To find which of 12 crystals of space group Pm that contain carbon has a lattice parameter a of 6.51 Å within 0.07 Å, I calculated the lattice parameter a for one candidate at a time with r2SCAN in GPAW.

Here are the candidates with their mean atomic mass, which is known beforehand.

```
candidate,mean atomic mass (u)
NbMo3C2N2,54.1
SiGe5SnC5,47.5
Si11C,26.7
Si8GeSnC6,30.5
Si5Ge3C4,33.9
Si3Ge2CN8,25.3
HfTa2NbV2C4,78.3
Si3Ge3SnC,54.1
Sr2CaMgC4O12,24.0
Si2Ge5C5,39.9
Si8Ge5C3,39.0
TiTaNbC3,59.6
```

For crystals of space group Pm that contain carbon, previous results suggest that the mean atomic mass and the lattice parameter a tend to move in opposite directions. So a candidate with a higher mean atomic mass is likely to have a smaller lattice parameter a.

The first candidate is NbMo3C2N2, and its lattice parameter a comes out at 5.02 Å. Too low. A lower mean atomic mass should help, so Sr2CaMgC4O12 is next, with a mean atomic mass of 24.0 u, and it gives 6.44 Å. So this crystal is the one, found after two runs.